A target band gap among crystals of space group P-4m2

Which of 8 crystals of space group P-4m2 has a band gap of 2.077 eV? A deviation of up to 0.070 eV is accepted. The band gap is computed with revPBE in VASP 6.6.1, for one crystal after another.

Each candidate has a mean nearest-neighbour distance from earlier calculations. These values are collected in the following table.

```
candidate    mean nearest-neighbour distance (Å)
TiNbAl4Cu2                                 2.701
ScNbO4                                     2.032
NbAlO4                                     1.928
TiNbAl4Ru2                                 2.720
TiNbAl4CuRu                                2.743
Ca2MgGe2Pb                                 3.066
Si7Ge                                      2.387
Al2SbAs                                    2.574
```

For crystals of space group P-4m2, earlier results show a trend. Where the mean nearest-neighbour distance is larger, the band gap is mostly smaller. The choice of candidates follows this trend.

Al2SbAs is calculated first. It gives 0.716 eV. The result lies below the target. The search moves to a smaller mean nearest-neighbour distance. The next candidate is NbAlO4, with 1.928 Å. It yields 2.029 eV. The sought crystal has been found. No further candidates are checked.